**Searching crystals that contain iron for a target quasiparticle mass enhancement**

The aim was to find, among 8 crystals that contain iron, a crystal whose quasiparticle mass enhancement equals 1.568 to within 0.070. Each candidate was calculated in turn using PBEsol+DMFT in w2dynamics. The structures were not relaxed in this step but had already been optimised with PBEsol. The DMFT results are for the paramagnetic state at 600 K.

For reference, the previously calculated maximum instantaneous d-shell moment of each candidate is given in the table.

<table>
<tr><th>candidate</th><th>max. instantaneous moment of a d shell (μB)</th></tr>
<tr><td>Fe6SiGeSn (P-6)</td><td>2.29</td></tr>
<tr><td>FeSi (P6/mmm)</td><td>1.80</td></tr>
<tr><td>Fe2B (I4/mcm)</td><td>1.93</td></tr>
<tr><td>AlFe2Sn (Heusler)</td><td>1.69</td></tr>
<tr><td>AlFe (CsCl type)</td><td>1.73</td></tr>
<tr><td>FeRh2Se4 (P-1)</td><td>2.03</td></tr>
<tr><td>ZrFePb (Ima2)</td><td>1.83</td></tr>
<tr><td>Fe3Ni (C2/m)</td><td>2.31</td></tr>
</table>

Earlier data for crystals that contain iron suggest that the maximum instantaneous d-shell moment and the quasiparticle mass enhancement vary together: where the maximum instantaneous d-shell moment is larger, the quasiparticle mass enhancement is mostly larger as well. The choice of candidates followed this pattern.

1. For the first candidate, FeSi, the calculation gave 2.137.
2. To lower the value, a candidate with a smaller maximum instantaneous d-shell moment was selected. AlFe2Sn, with 1.69 μB, gave 1.521.

This crystal thus satisfies the target of 1.568 and concludes the search.